On the pressure at which ScNi (CsCl type) attains a prescribed volume per atom

For ScNi (CsCl type), the aim is a volume per atom of 14.4 Å³, within 0.1 Å³, and the quantity to be varied is the pressure. The calculations were carried out at the PBEsol level in VASP. Calculations are, however, available only at 0, 4, 8 and 12 GPa, so the answer must be drawn from these settings alone.

We begin at 0 GPa, which gives 15.2 Å³. 4 GPa is the setting taken next. The reasoning is straightforward: the value is at present too high, and pressure lowers the volume per atom. At 4 GPa the calculation gives 14.8 Å³.

Taking the last two results to lie on a straight line gives an estimate of about 8.0 GPa, and the run is made at the nearest available setting, 8 GPa. It gives 14.4 Å³. With the target met to within the tolerance, nothing further is required.